This section asks which strain along [11-20] under uniaxial stress gives W2Te3Se (P3m1) a band gap of 1.809 eV, within 0.005 eV, and answers it with PBE0 calculations in VASP. Relaxation of the crystal structures had been done with rev-vdW-DF2 before the present calculations. Calculations can be done at -2.4, -1.2, 0, +1.2 and +2.4 % and at no other setting.

The first run, at -2.4 %, gives 1.837 eV.

A value that is too high at the outermost setting leaves a single direction open. The search therefore continues with 0 % and obtains 1.831 eV.

Since the last step fell short, the next run goes further, to +1.2 %, and gives 1.810 eV.

This is within the tolerance, and the search ends.